I ask at which biaxial strain in the (100) plane the density of In2SbAs (P-4m2) reaches 5.411 g/cm³, within 0.008 g/cm³, and answer this with PBE calculations in VASP. The settings available to me were -2.25, -1.5, -0.75 and 0 %, and I have no results in between.

At -2.25 %, the first calculation yields 5.522 g/cm³. At this point my result was too high. It is known that stretching a crystal usually lowers its density, so the next setting I chose was -1.5 %, and it yielded 5.468 g/cm³. A linear estimate from the last two points gives about -0.71 %. I therefore run at -0.75 %, the nearest available setting, and get 5.415 g/cm³. This matches the target of 5.411 g/cm³ within the tolerance, so I stopped the search after three runs.